We looked for a crystal with a density of 6.326 g/cm³, within 0.200 g/cm³, among 9 crystals that contain lanthanum. Each candidate was calculated in turn with PBE in VASP 6.6.1. For every candidate, the mean atomic mass had been known beforehand. The values are given below.

\begin{tabular}{lrr}
\hline
candidate & structure & mean atomic mass (u) \\
\hline
La3Si2F & P6/mmm & 82 \\
LaBi & rock salt & 174 \\
La3O2 & I4/mmm & 90 \\
La5O & I4/mmm & 118 \\
CaLa3 & Fm-3m & 114 \\
LaP & rock salt & 85 \\
La2Ta & P-6m2 & 153 \\
La5N & P6/mmm & 118 \\
LaTe4 & Im-3m & 130 \\
\hline
\end{tabular}

The selection was guided by earlier results for crystals that contain lanthanum, in which the density was mostly higher where the mean atomic mass was higher.

1. The search began with La3O2, which gave 3.765 g/cm³.
2. Since the result was too low, the search moved to LaTe4, a crystal with a higher mean atomic mass of 130 u. Its value was 5.542 g/cm³.
3. A linear estimate from the last two results placed the target near a mean atomic mass of 148 u. The closest remaining candidate was La2Ta, with 153 u, which gave 9.014 g/cm³.

The search concluded after three runs without identifying the crystal. The interval from 130 u to 153 u was where its mean atomic mass should have fallen, as judged from the results and the rule that had directed the search. None of the untried candidates had a value in that range. The closest value recorded was 5.542 g/cm³, belonging to LaTe4.